Calculations with PBE+D3(BJ) in Quantum ESPRESSO 7.5 were used to find the biaxial strain in the (0001) plane at which the strain normal to the plane of Sn2TeSeS2 (P3m1) came to -1.92 %, to within 0.20 %. Runs were available for -2, -1, +1 and +2 %, and only for these.

The first run, at -2 %, gave 1.68 %. It is known that a crystal that is stretched in a plane usually gets thinner across it. With the value too high, -1 % was chosen next and gave 0.86 %. Taking a straight line through the previous two runs, the target lay at about +2.4 %. +2 % was the nearest setting available and gave -1.93 %. This lay close enough to -1.92 %, and the search was ended after three runs.